At which pressure does the band gap of BeTe (zinc blende) reach 1.554 eV, within 0.010 eV? This is answered here by calculations with PBEsol in Quantum ESPRESSO. Calculations are available only at the following settings: 0, 2, 4 and 6 GPa.

Run one is made at 0 GPa. It gives 1.787 eV. The search began at one boundary of the settings, where the value proved too high. Moving to the only side left, it tries 4 GPa and finds 1.632 eV.

A linear estimate from the last two results puts the target near 6.0 GPa. We run the closest available setting, 6 GPa, and obtain 1.561 eV. Since this lies within the tolerance, the search is finished.